## Screening films with (100) faces that contain silicon by work function

We want a crystal with a work function of 5.3 eV, within 0.1 eV, from a list of 11 films with (100) faces that contain silicon. Method: PBEsol, program: VASP 6.6.1, one candidate per run.

Earlier calculations give the mean nearest-neighbour distance for all candidates, collected in this table.

```
candidate        crystal structure                     film  mean nearest-neighbour distance (Å)
Hf2TiSi3(100)                    –  10 Å, Ti at the surface                                2.526
IrSi(100)                     Pnma                    5.5 Å                                2.357
ZrTiPt2Si2(100)             Pmn2_1                    7.7 Å                                2.481
ZrSi(100)                     Pnma                    6.9 Å                                2.548
ZrTiSi2Ge2(100)                 C2                    4.4 Å                                2.490
Ti2SiGe3(100)                   C2                    4.3 Å                                2.550
NiPdSi2(100)                Pmn2_1                    6.8 Å                                2.284
GdNiSi(100)                 P4/nmm                   10.1 Å                                2.463
Ce2Fe2SiSn(100)                  –   8 Å, Sn at the surface                                2.454
ScHf3Si4(100)                    –  14 Å, Sc at the surface                                2.551
TiSi2(100)                    Cmcm                    5.3 Å                                2.500
```

Earlier results for films with (100) faces that contain silicon show that those with a larger mean nearest-neighbour distance mostly have a smaller work function, which helps pick the next candidate.

Hf2TiSi3(100) goes first and gives 3.2 eV. Too low, so we chose IrSi(100), with a smaller mean nearest-neighbour distance of 2.357 Å. It gives 5.3 eV. This one fits 5.3 eV within the tolerance, so the search ends here after two runs.